We look for a crystal with an effective hole mass of 0.61 mₑ within 0.08 mₑ among 9 crystals that contain scandium. Each candidate gets its own LDA calculation in GPAW. We take the crystal structures from an earlier relaxation with PBE. For each candidate, the table gives the band gap known from earlier calculations.

```
candidate   structure  band gap (eV)
MgSc6HfO12         C2           3.72
LuScBi2O6        P3m1           1.62
ScAlGa2O6          Cm           2.63
ScTa2AlO8        Imm2           2.58
Sc3BiSe2O4       Amm2           0.82
ScBiSeO2         Cmcm           0.82
ScGa5N6          P3m1           1.98
YScAl2O6        P-3m1           3.74
Sc5Ga2N7         C2/m           0.39
```

Earlier results for crystals that contain scandium show that those with a larger band gap mostly have a larger effective hole mass. We use this to guide the choice. The search begins with ScBiSeO2 and obtains 0.47 mₑ. That is too low, so we take a crystal with a larger band gap: LuScBi2O6, with 1.62 eV. It gives 0.50 mₑ. Too low, so we turn to a larger band gap and pick ScGa5N6 (1.98 eV). The result is 0.54 mₑ. That matches the target 0.61 mₑ within the tolerance, and the search stops at this crystal after three runs.